## The density of AlAs (zinc blende) as a function of share of As replaced by P, with a search for a target value

Here I determine, with PBE+D3(BJ) calculations in CP2K, the share of As replaced by P at which AlAs (zinc blende) has a density of 3.688 g/cm³ within 0.070 g/cm³. The available settings are 0, 25, 50, 75 and 100 %, and I have no runs between them.

My first run is at 75 % and yields 2.751 g/cm³. The value is too low. With only one run the direction is unknown, so I try 25 % next, which gives 3.418 g/cm³. A straight line through the last two runs reaches the target at about 5 %. The nearest available setting is 0 %, which gives 3.717 g/cm³. That is close enough to the target of 3.688 g/cm³, and the search ends here.